The density of GaInAs2 (R3m) is calculated at several values of biaxial strain in the (0001) plane with PBEsol in VASP 6.6.1, until it reaches 5.33 g/cm³ to within 0.02 g/cm³. Results can only be obtained for 0, +1.5, +3 and +4.5 %.

A first run at 0 % yields 5.45 g/cm³.

At this stage the result is too high. It is known that stretching a crystal usually lowers its density, so the search moved to +1.5 %, which gave 5.34 g/cm³.

This meets the target within the tolerance, so the search is complete after two runs.